This search runs through 13 crystals of space group I-4 to find a longitudinal speed of sound of 5.6 km/s, allowing 0.1 km/s. Calculations with SevenNet-l3i5+D3(BJ) in SevenNet 0.13.0 are done for one crystal at a time.

For each candidate, the volume per atom is already available from previous calculations.

```
candidate   volume per atom (Å³)
AlGaAg2S4                   21.1
ScBiO4                      28.3
GaIn4P5                     24.4
GaIn4Sb5                    33.7
Zn4SiSnO8                   12.6
SiGeSn2O8                   10.3
InCu2BSe4                   20.5
GaCu2BSe4                   19.1
AlCu2BSe4                   19.0
GaIn4N5                     14.9
Zn2GePbP4                   21.8
HfZn4SiO8                   12.7
BaSrTiSnO6                  13.2
```

Previous results for crystals of space group I-4 relate the two properties. Those with a larger volume per atom mostly have a lower longitudinal speed of sound, and this directs the choice.

The calculation for AlGaAg2S4, the first candidate, yields 4.5 km/s. The value lies below the target. Next comes GaIn4N5, which has a smaller volume per atom, namely 14.9 Å³, and gives 5.6 km/s. This crystal fulfils the condition. The search ends after two runs.